## Biaxial strain in the (010) plane as a control on the strain normal to the plane of TaNbP2 (C2)

For TaNbP2 (C2), we search for the biaxial strain in the (010) plane that yields a strain normal to the plane of 0.7 % within 0.1 %, running LDA calculations in SIESTA 5.4.2. Runs are available at -1, -0.5, +0.5 and +1 % and at no other settings.

The search starts at +0.5 %, where the result is -0.5 %. The current result is too low, and a crystal that is stretched in a plane usually gets thinner across it. The next run therefore uses -1 % and yields 1.0 %. Drawing a straight line through the two latest results puts the target near -0.70 %. At -0.5 %, the closest setting on offer, the result is 0.5 %. The target of 0.7 % falls between the results for -1 % and -0.5 %, and no setting lies between these two. Neither result is within the tolerance. The best available choice is -0.5 %, with 0.5 %, while a straight line between the two results reaches the target at about -0.70 %.